**MgCdHg2Te4 (Pmm2): choice of share of Hg replaced by Zn for a target lattice parameter c**

This entry looks for the share of Hg replaced by Zn at which MgCdHg2Te4 (Pmm2) has a lattice parameter c of 6.4729 Å, within 0.0070 Å. The runs use PBEsol in SIESTA. No setting other than 0, 25, 50, 75 and 100 % is open for a run.

At 25 %, the first result is 6.4287 Å.

The result is too low. With only one point, the direction is unknown. A second run at 0 % gives 6.4768 Å. The search ends here, after two runs. The result is within the tolerance.